# Reaching a target density for TiN (rock salt) by adjusting the strain along [001] under uniaxial stress

We want the density of TiN (rock salt) to equal 5.30 g/cm³, within 0.01 g/cm³. The setting we vary is the strain along [001] under uniaxial stress. Each run is a PBE calculation in CP2K 2026.2. Keep in mind that only a few settings are available. They are 0, +1.2, +2.4 and +3.6 %.

The first run is at 0 %. It gives 5.35 g/cm³. The current value is too high. Here the physics helps, since stretching a crystal usually lowers its density. The next setting is therefore +2.4 %. It gives 5.26 g/cm³.

The last two runs define a straight line. That line hits the target near +1.3 %. We run at +1.2 %, the nearest setting, and obtain 5.30 g/cm³. This value lies within the tolerance. The search ends after three runs.